At what biaxial strain in the (001) plane does the in-plane stress of CaS (rock salt) reach 1.18 GPa, within 0.30 GPa? We answer this with LDA calculations in ABINIT 10.8.3. We can carry out calculations at -1.5, -0.75, +0.75 and +1.5 %, and at no other settings.

A first calculation at -1.5 % yields -2.83 GPa. At this stage the value is too low. Given that more stretching needs more tensile stress, the next setting is -0.75 %, at -1.35 GPa. The last two points, joined by a straight line, meet the target at about +0.53 %. We used +0.75 %, the nearest setting, which gives 1.24 GPa. This meets the target: +0.75 % gives 1.24 GPa, after three runs in all.